Calculations with PBEsol in VASP are run on one candidate at a time to find which of 10 crystals that contain nitrogen has a longitudinal speed of sound of 5.949 km/s, within 0.200 km/s.

Earlier calculations give the volume per atom of each candidate, and these values are listed in the following table.

| candidate | structure | volume per atom (Å³) |
|---|---|---|
| Mg3BN3 | P4/mmm | 10.64 |
| B2PN | Pmc2_1 | 8.58 |
| NaHfCuN2 | P-4m2 | 15.17 |
| Ti3InN2 | P6_3/mmc | 12.43 |
| GaAlN2 | R3m | 10.92 |
| ZrHfN2 | P4/mmm | 11.56 |
| Zr2CN | Pmmm | 12.30 |
| Ti4CN3 | P4/mmm | 9.45 |
| Li5GaTeN2 | P4/mmm | 15.44 |
| Ga3AsN2 | Imm2 | 14.43 |

In earlier results for crystals that contain nitrogen, a lower longitudinal speed of sound mostly appears together with a larger volume per atom, and the search used this relation to decide which candidates to calculate.

The search begins with NaHfCuN2, and the calculation gives 4.456 km/s. That result is too low, so the next candidate is a crystal with a smaller volume per atom: Ga3AsN2, whose volume per atom is 14.43 Å³. It gives 6.071 km/s. This crystal is the one that was looked for, and the search stopped here.